## A search through crystals that contain oxygen for a wanted value of density

Calculations with HSE06 in the unnamed code, one candidate at a time, are used to find which of 9 crystals that contain oxygen has a density of 1.8 g/cm³, within 0.1 g/cm³. To guide the search, we use the mean atomic mass of each candidate, which is already available:

| candidate | structure | mean atomic mass (u) |
|---|---|---|
| Ba4CdO5 | I4/m | 74 |
| HgO | rock salt | 108 |
| SnO2 | rutile | 50 |
| TiO2 | Fd-3m | 27 |
| V4C3O | R-3m | 32 |
| KNbO3 | P4mm | 36 |
| Zr4C3O | R-3m | 52 |
| YGaO3 | R-3c | 41 |
| ScZrTaO6 | P4_2nm | 46 |

We can be guided by a trend seen before in crystals that contain oxygen: those with a higher mean atomic mass mostly have a higher density.

For the first candidate, Zr4C3O, we obtain a density of 6.8 g/cm³.

The result is above the target. The next candidate should have a lower mean atomic mass, so we take TiO2 (27 u) and obtain 1.8 g/cm³.

This crystal meets the requirement, and we stop here after two runs.